We searched 11 crystals that contain germanium for one with a mean nearest-neighbour distance of 1.8065 Å, to within 0.0400 Å. Candidates were calculated one after the other with SCAN in VASP.

For all candidates, the mean atomic mass is already known. The values are given in the following table.

\begin{tabular}{lr}
\hline
candidate & mean atomic mass (u) \\
\hline
Sc2GeTe (R-3m) & 73 \\
TiGeO3 (cubic perovskite) & 34 \\
MgGeAs2 (P3m1) & 62 \\
SiGeO4 (Cmmm) & 27 \\
Ge2TeSe (R3m) & 88 \\
ZrHfGe2O8 (I-4m2) & 45 \\
GePbO4 (Cmmm) & 57 \\
Si2GeC (P-4m2) & 35 \\
AuIrGe2 (Pmn2\_1) & 134 \\
Ge4Sn (R3m) & 82 \\
Si7Ge (P-43m) & 34 \\
\hline
\end{tabular}

In earlier results for crystals that contain germanium, the mean atomic mass and the mean nearest-neighbour distance mostly rise together, so that a higher mean atomic mass goes with a larger mean nearest-neighbour distance. We use this to pick candidates. A first calculation for Si2GeC gives 2.0720 Å. Too high a value calls for a lower mean atomic mass. The next candidate is SiGeO4, at 27 u, and it gives 1.8023 Å. This crystal satisfies the target of 1.8065 Å, which ends the search.